# Search for a target ionisation energy among films with (110) faces

For 16 films with (110) faces, the question is which one reaches an ionisation energy of 7.229 eV within 0.200 eV. One candidate after another is calculated with r2SCAN, using the unnamed plane-wave code. Each candidate's band gap, from earlier calculations, appears in the table below.

| candidate | crystal structure | film | band gap (eV) |
|---|---|---|---|
| ScPdSb(110) | half-Heusler | 4.4 Å | 0.65 |
| AlN(110) | zinc blende | 15.6 Å | 3.29 |
| BN(110) | zinc blende | 7.6 Å | 3.04 |
| AlAgSe2(110) | I-42d | 8.5 Å | 2.19 |
| HC2N3(110) | Cmc2_1 | 3.9 Å | 2.89 |
| ScAlN2(110) | P4/mmm | 12.9 Å | 1.62 |
| ZrTiO4(110) | C2/m | 11.0 Å | 3.69 |
| GaAlAs2(110) | I-42d | 14.0 Å | 1.15 |
| NaH(110) | rock salt | 11.9 Å | 3.39 |
| HfO2(110) | P2_1/c | 3.6 Å | 4.54 |
| NiWO4(110) | P2/c | 7.1 Å | 1.61 |
| WSiO4(110) | I4_1md | 6.5 Å | 0.55 |
| Cs2SiF6(110) | Fm-3m | 12.5 Å | 7.45 |
| SrZn2CdO4(110) | – | 9 Å, Sr at the surface | 0.38 |
| Ba2YNbO6(110) | Fm-3m | 6.0 Å | 2.76 |
| ThSiO4(110) | I4_1/amd | 7.6 Å | 4.62 |

Previous results show a trend within films with (110) faces: a larger band gap mostly goes with a higher ionisation energy. The search uses this to choose.

For the first candidate, HfO2(110), the ionisation energy comes out as 6.804 eV.

A larger band gap is needed after this low result, and ThSiO4(110), at 4.62 eV, is calculated next, giving 7.239 eV.

In total two runs were needed to find the crystal that was looked for.